Searching crystals of space group I-42d for a chosen effective electron mass

The task is to find which of 14 crystals of space group I-42d has an effective electron mass of 0.158 mₑ, within 0.020 mₑ. We shall calculate the effective electron mass with HSE06 in VASP, taking one candidate after another.

Earlier calculations provide the following values of the band gap for the candidates.

```
candidate  band gap (eV)
SiS2                4.30
ZnBeS2              4.15
GaCuS2              2.20
ZnGeSb2             0.49
NaInSe2             2.43
ZnSiSb2             1.18
AlAgTe2             2.07
MgGeN2              4.05
ScCuSe2             2.18
MgHgS2              2.29
LiGaS2              4.23
GeO2                5.86
CuBSe2              2.41
GeS2                3.82
```

Among crystals of space group I-42d, a larger band gap has mostly gone with a larger effective electron mass in earlier results, and this helps us decide what to try next. The search starts with NaInSe2, for which we obtain 0.238 mₑ. Since the value is too high, we look for a smaller band gap. AlAgTe2 has 2.07 eV, and its result is 0.140 mₑ. The result is near enough to 0.158 mₑ, and this crystal is the one we wanted.